### Screening crystals that contain cadmium for a given minimum direct gap

Which of the 11 crystals that contain cadmium has a minimum direct gap of 1.891 eV, to within 0.100 eV? Calculations with G0W0@HSE06 in VASP answer this, taking one candidate at a time. The geometries were taken from a prior relaxation with r2SCAN.

The mean atomic mass of each candidate, known beforehand, is given in the table.

| candidate | structure | mean atomic mass (u) |
|---|---|---|
| Zn3CdTe2Se2 | P3m1 | 90 |
| In2CdGeP4 | I-42m | 67 |
| MgCd2O3 | P3m1 | 50 |
| CdS | P6_3mc | 72 |
| CdCN2 | R-3m | 38 |
| CdTiO3 | R3c | 42 |
| AlCdAsSe | R3m | 73 |
| CdAg2SnS4 | Ama2 | 72 |
| Zn2CdSeS2 | P3m1 | 64 |
| CdS | zinc blende | 72 |
| ZnCd3S4 | P3m1 | 66 |

The choice is guided by earlier results for crystals that contain cadmium, in which a higher mean atomic mass was mostly accompanied by a smaller minimum direct gap.

Calculation begins with Zn2CdSeS2, which gives 2.724 eV.

Since the value lies above the target, CdS (P6_3mc) is chosen for its higher mean atomic mass of 72 u. It yields 2.401 eV.

From a straight line through the two latest results, the mean atomic mass sought is about 85 u, so Zn3CdTe2Se2, whose mean atomic mass of 90 u is nearest among those remaining, is calculated next. It gives 1.221 eV.

A linear estimate gives about 80 u for the mean atomic mass required. Among the candidates not yet calculated, AlCdAsSe is closest at 73 u. Its result is 2.354 eV.

For the target of 1.891 eV, the results so far and the search rule place the mean atomic mass of the wanted crystal between 73 u and 90 u. None of the untried candidates falls within these bounds. The nearest value found was 2.354 eV, for AlCdAsSe.